### Ti3SbO2 (P-3m1) and pressure: a step-by-step search for a wanted lattice parameter a

The task is to find the pressure at which Ti3SbO2 (P-3m1) has a lattice parameter a of 3.050 Å, give or take 0.003 Å. We use r2SCAN+SOC in the unnamed plane-wave code and try one setting after another. Only 0, 3, 6, 9 and 12 GPa are available as settings for the runs, and any answer must be chosen from among them.

At 0 GPa, the starting point of the search, the result is 3.085 Å. Since the result so far is too high and since pressure usually shortens the lattice parameters, the sensible next step is 3 GPa. Running it gives 3.067 Å. From a linear estimate based on the latest two runs, the target should be reached at about 5.8 GPa. We choose 6 GPa as the nearest setting and obtain 3.050 Å. The result lies within the tolerance, which means the search is finished. Reaching 3.050 Å took three runs.

It helps to see the runs side by side, so the table that follows collects them in the order we ran them.

| pressure (GPa) | a (Å) |
|---|---|
| 0 | 3.085 |
| 3 | 3.067 |
| 6 | 3.050 |